To find which of 15 crystals that contain fluorine has a band gap of 9.642 eV within 0.300 eV, calculations with G0W0@PBE in VASP were carried out candidate by candidate. Before the present calculations, all structures had been relaxed using PBE.

For all candidates, the mean atomic mass is known in advance, as listed below.

| candidate | mean atomic mass (u) |
|---|---|
| CdF2 (rutile) | 50 |
| BeF2 (rutile) | 16 |
| SrClF (P4/nmm) | 47 |
| CsRbF2 (P4/mmm) | 64 |
| PbF2 (fluorite) | 82 |
| BaCaF4 (P4/mmm) | 42 |
| KHF2 (I4/mcm) | 20 |
| KCdCO3F (P-6m2) | 33 |
| GaTlF4 (I-4m2) | 58 |
| MgF2 (Imma) | 21 |
| NaLi3F4 (Pm-3m) | 15 |
| Cs2NaYF6 (Fm-3m) | 49 |
| BaBrF (P4/nmm) | 79 |
| CaSnF6 (R-3) | 34 |
| CsSrF3 (cubic perovskite) | 56 |

In the search, use was made of the tendency, seen in earlier results for crystals that contain fluorine, of a higher mean atomic mass to go mostly with a smaller band gap. The first candidate is Cs2NaYF6, whose band gap was calculated as 10.151 eV. The target having been exceeded, CsSrF3 was chosen for its higher mean atomic mass of 56 u. Its calculation gave 9.445 eV. The result matches the target of 9.642 eV, and the search among the crystals was ended.